For AlInCu2O4 (P2/m), the pressure is sought at which the minimum direct gap equals 2.75 eV within 0.01 eV. All runs use HSE06 in VASP 6.6.1. The geometries used here come from an earlier relaxation with PBEsol. Of all possible settings, only 0, 1.5, 3 and 4.5 GPa are covered by calculations.

Starting at 1.5 GPa yields 2.71 eV.
Since one run cannot show the direction, a second is made at 0 GPa after this low value. It returns 2.67 eV.
A straight line through the last two runs reaches the target at about 3.0 GPa. The nearest available setting is 3 GPa, which gives 2.75 eV.
That result meets the target of 2.75 eV within the tolerance, so no further runs are needed.